### A search among films that contain niobium for a given surface energy

To find a crystal among 12 films that contain niobium whose surface energy equals 0.872 J/m² within 0.070 J/m², we calculated the surface energy candidate by candidate using MACE-MPA-0+D3(BJ) in MACE 0.3.16. Values of the mean nearest-neighbour distance for all candidates are available from earlier calculations and are listed below.

```
candidate         crystal structure    film  mean nearest-neighbour distance (Å)
Sc2TaNbO8(001)                 Immm   3.4 Å                                 2.02
NbGaO4(100)                    C2/m  17.9 Å                                 1.91
LiNbO3(11-20)                   R3c  10.3 Å                                 1.90
Li2NbBiO6(11-20)                R-3   7.8 Å                                 1.96
Nb2O5(010)                     Pmmn  19.3 Å                                 1.89
NbP(110)                     I4_1md   5.9 Å                                 2.45
NbSi2BiO8(100)                I-4m2  10.3 Å                                 1.74
NbAlFe2(110)                Heusler   4.2 Å                                 2.50
NbN(110)                     I4_1md   9.3 Å                                 2.17
LaNbO4(010)                    C2/c   5.7 Å                                 1.96
MgTaNbO6(100)                P4_2nm   4.8 Å                                 1.90
LiNbO2(11-20)              P6_3/mmc   5.7 Å                                 2.01
```

Since earlier results for films that contain niobium show that a higher surface energy is mostly found where the mean nearest-neighbour distance is larger, the search was directed accordingly. The first candidate, NbGaO4(100), gives a surface energy of 1.382 J/m². The value exceeds the target, and we therefore selected NbSi2BiO8(100), whose mean nearest-neighbour distance of 1.74 Å is smaller. Its calculation gives 0.684 J/m². The value falls short of the target, and we therefore selected Nb2O5(010), whose mean nearest-neighbour distance of 1.89 Å is larger. Its calculation gives 0.908 J/m². With agreement within the tolerance, this crystal is the one sought, found after three runs.